The question here concerns SiPbC2 (P3m1): for what thickness of a film with (11-20) faces is its mean nearest-neighbour distance equal to 2.007 Å, within 0.004 Å? I address it with PET-OMat-S, as implemented in UPET. Calculations are available only at the following settings: 3.4, 5.1, 6.8 and 8.5 Å.

The run at 5.1 Å, with which I began, gives 1.959 Å. Being below the target, this result calls for a second run to establish the direction. At 8.5 Å I obtain 2.005 Å. The result falls within the tolerance, and two runs were enough to reach it.